For 9 films with (010) faces that contain antimony, the aim was to find one with a surface energy of 0.309 J/m², within 0.020 J/m². The surface energy was obtained one candidate at a time, with PET-OMat-S in UPET. Listed below is the mean nearest-neighbour distance of each candidate, taken from earlier calculations.

| candidate | crystal structure | film | mean nearest-neighbour distance (Å) |
|---|---|---|---|
| CuAg2Sb(010) | Pmn2_1 | 10.3 Å | 2.760 |
| KSb(010) | P2_1/c | 14.2 Å | 3.211 |
| NiSb2(010) | Pnnm | 9.4 Å | 2.512 |
| Al2GaInSb4(010) | Cm | 8.8 Å | 2.707 |
| KSb2(010) | C2/m | 6.3 Å | 3.069 |
| AlGaIn2Sb4(010) | Cm | 9.1 Å | 2.735 |
| Ga4SbAs2P(010) | Cm | 6.2 Å | 2.454 |
| Ga4Sb2AsP(010) | Cm | 10.3 Å | 2.478 |
| FeSb2(010) | Pnnm | 16.3 Å | 2.566 |

Among films with (010) faces that contain antimony, earlier results indicate that the surface energy is mostly lower where the mean nearest-neighbour distance is larger. This served as a guide in the search.

A value of 0.238 J/m² was obtained for KSb(010), the first candidate. Too low, so the search moved to a smaller mean nearest-neighbour distance, choosing KSb2(010) at 3.069 Å. It gave 0.230 J/m². For KSb2(010), the result went the wrong way, which shows that the mean nearest-neighbour distance does not decide everything. The search was continued from there. To bring the result up, CuAg2Sb(010) was taken next, as its mean nearest-neighbour distance of 2.760 Å is smaller. It gave 0.316 J/m². With this value the target of 0.309 J/m² is reached within the tolerance, and this crystal was taken as the answer after three runs.